Using SevenNet-l3i5 in SevenNet, the shear modulus was computed candidate by candidate to find, among 15 crystals of space group Pmmm, one at 30.0 GPa within 2.0 GPa.

The mean nearest-neighbour distance of each candidate, known from earlier calculations, is listed below.

```json
[
  {"candidate": "Zr2HfSiO8", "mean nearest-neighbour distance (Å)": 1.98},
  {"candidate": "Ti2CoCu2Pt2Ru", "mean nearest-neighbour distance (Å)": 2.61},
  {"candidate": "HfSi2PbO8", "mean nearest-neighbour distance (Å)": 1.89},
  {"candidate": "TiTaAl2", "mean nearest-neighbour distance (Å)": 2.82},
  {"candidate": "Cd3Ni3Au2", "mean nearest-neighbour distance (Å)": 2.77},
  {"candidate": "FeCoNiPd", "mean nearest-neighbour distance (Å)": 2.55},
  {"candidate": "CoNi2Pt", "mean nearest-neighbour distance (Å)": 2.51},
  {"candidate": "Nb3VO8", "mean nearest-neighbour distance (Å)": 2.02},
  {"candidate": "ZrSi2PbO8", "mean nearest-neighbour distance (Å)": 1.90},
  {"candidate": "ZrTi2WO8", "mean nearest-neighbour distance (Å)": 2.02},
  {"candidate": "TiCoNiIr", "mean nearest-neighbour distance (Å)": 2.60},
  {"candidate": "HfV3O8", "mean nearest-neighbour distance (Å)": 1.96},
  {"candidate": "BaSrHfTiO6", "mean nearest-neighbour distance (Å)": 2.18},
  {"candidate": "FeCoNiPt", "mean nearest-neighbour distance (Å)": 2.55},
  {"candidate": "MnFe2Ni5Pt4", "mean nearest-neighbour distance (Å)": 2.58}
]
```

Earlier results for crystals of space group Pmmm showed that those with a larger mean nearest-neighbour distance mostly had a lower shear modulus. This trend guided the choice of candidates.

The calculation for FeCoNiPd, the first candidate, yielded 67.3 GPa. The value lay above the target, and the search moved to a larger mean nearest-neighbour distance. The candidate TiTaAl2, with a mean nearest-neighbour distance of 2.82 Å, gave 30.9 GPa. This crystal was therefore identified as the one sought, and the search ended after two runs.